Among 16 crystals that contain indium, we look for a volume per atom of 20.991 Å³, within 0.900 Å³, by computing one candidate at a time with AM05 in VASP 6.6.1. The following table gives the known mean atomic mass of each candidate.

```json
[
  {"candidate": "InN (rock salt)", "mean atomic mass (u)": 64.4},
  {"candidate": "In3SbAs2 (I-4m2)", "mean atomic mass (u)": 102.7},
  {"candidate": "In2Ag (I4/mcm)", "mean atomic mass (u)": 112.5},
  {"candidate": "ScAl2InN4 (P2/m)", "mean atomic mass (u)": 33.7},
  {"candidate": "GaIn3N4 (P-43m)", "mean atomic mass (u)": 58.8},
  {"candidate": "In3Sb2P (Imm2)", "mean atomic mass (u)": 103.2},
  {"candidate": "InAuSn (I4/mmm)", "mean atomic mass (u)": 143.5},
  {"candidate": "InCo3C (Pm-3m)", "mean atomic mass (u)": 60.7},
  {"candidate": "NbInO4 (P-4m2)", "mean atomic mass (u)": 45.3},
  {"candidate": "InPbI3 (Cmcm)", "mean atomic mass (u)": 140.5},
  {"candidate": "GaInAs2 (P-4m2)", "mean atomic mass (u)": 83.6},
  {"candidate": "In4Sb3P (P-43m)", "mean atomic mass (u)": 106.9},
  {"candidate": "InIr3 (Cu3Au type)", "mean atomic mass (u)": 172.9},
  {"candidate": "InAgSeS (R3m)", "mean atomic mass (u)": 83.4},
  {"candidate": "In2Ni3Au (P6/mmm)", "mean atomic mass (u)": 100.4},
  {"candidate": "Ti2In (P6_3/mmc)", "mean atomic mass (u)": 70.2}
]
```

In earlier results for crystals that contain indium, crystals with a higher mean atomic mass mostly show a larger volume per atom. The search relies on this trend. In3Sb2P comes first, with a calculated volume per atom of 31.537 Å³. This is too high, so we turn to a crystal with a lower mean atomic mass: GaIn3N4, with a mean atomic mass of 58.8 u, gives 14.391 Å³. A linear estimate from the last two results places the target near a mean atomic mass of 75.9 u. The nearest remaining candidate, Ti2In with 70.2 u, yields 17.888 Å³. A straight line through the last two results puts the target at a mean atomic mass of about 80.3 u. Of the remaining candidates, InAgSeS comes closest (83.4 u) and gives 20.499 Å³. The crystal thus meets the target of 20.991 Å³, and no further candidate is needed.